At what biaxial strain in its plane does the film height of CdSn5O6 (single layer) come to 2.350 Å, within 0.004 Å? This is settled by calculations with PBEsol in VASP. No settings other than -1.6, -0.8, 0, +0.8 and +1.6 % were accessible to the calculations.

The first run, at -0.8 %, gives 2.392 Å. With the value too high and only one run so far, a second run at 0 % is needed. It yields 2.368 Å.

A straight line through the last two runs reaches the target at about +0.60 %. The nearest available setting, +0.8 %, gives 2.351 Å. This falls within the tolerance, which concludes the search.

The runs described above are listed below in the order in which they were made.

```
strain (%)	height (Å)
-0.8	2.392
0	2.368
0.8	2.351
```